### Finding the biaxial strain in the (110) plane at which MgGa2GeN4 (I-4) has a given maximum zone-centre phonon frequency without LO shift

The task is to find the biaxial strain in the (110) plane at which MgGa2GeN4 (I-4) has a maximum zone-centre phonon frequency without LO shift of 660.84 cm⁻¹. A deviation of 3.00 cm⁻¹ is allowed. Each run is a calculation with PBEsol, done in the unnamed code. The allowed settings are -1.5, 0, +1.5 and +3 %. We cannot run a calculation at any other setting.

The first run is at 0 %. It gives 694.91 cm⁻¹. The value exceeds the target. A second point is needed to see the trend. At −1.5 % we get 714.42 cm⁻¹.

The last two runs define a straight line. On it, the target lies at roughly +2.6 %. The closest setting we can use is +3 %, which gives 662.33 cm⁻¹. The target of 660.84 cm⁻¹ is reached within the tolerance. The search ends after three runs.